Target: a mean nearest-neighbour distance of 1.9684 Å ± 0.0006 Å for FeCoB2 (Amm2). The setting varied is strain along [100] under uniaxial stress, and each run is a SevenNet-0 calculation in SevenNet. The available settings are limited to -2, -1, 0, +1 and +2 %.

Run 1 is at 0 % and gives 1.9611 Å. The value so far is too low. Since stretching a crystal usually moves its atoms apart, the next run used +1 %, which gave 1.9645 Å. Drawing a straight line through the last two results puts the target near +2.1 %. At +2 %, the nearest setting available, the value is 1.9681 Å. The value is accepted, being within the tolerance, and the search ends.